## Searching crystals that contain tin for a target density

We want to find, among 13 crystals that contain tin, one with a density of 11.52 g/cm³ give or take 0.10 g/cm³. Each candidate is calculated in turn using GPAW with PBEsol. To guide the choice, here is the known mean atomic mass of each candidate.

\begin{tabular}{lr}
\hline
candidate & mean atomic mass (u) \\
\hline
Ge2Sn4Te3Se3 (P3m1) & 103 \\
In2SnF6 (Fm-3m) & 51 \\
CuSnF6 (R-3) & 37 \\
GeSnTeSe (P4mm) & 99 \\
PbSnS2 (Pmm2) & 98 \\
Si7Sn (Amm2) & 39 \\
HfCd2Cu4SnS8 (Amm2) & 65 \\
SiGeSn3 (Pm) & 91 \\
CdSn3Pb2Te6 (P4/mmm) & 137 \\
Si3Sn2C (I-4m2) & 56 \\
HfSn (CsCl type) & 149 \\
Sr2SnPbO6 (Fm-3m) & 60 \\
VGeSn (Fdd2) & 81 \\
\hline
\end{tabular}

For crystals that contain tin, earlier calculations suggest that mean atomic mass and density tend to rise together. The choice of the next candidate follows this trend.

For In2SnF6, the first candidate, we get 4.86 g/cm³. Below target. Going to a higher mean atomic mass, we calculate CdSn3Pb2Te6 (137 u) and get 7.36 g/cm³. That is too low, so we move to a crystal with a higher mean atomic mass: HfSn, at 149 u. It gives 11.52 g/cm³. This crystal meets the target within the tolerance. The search took three runs in total.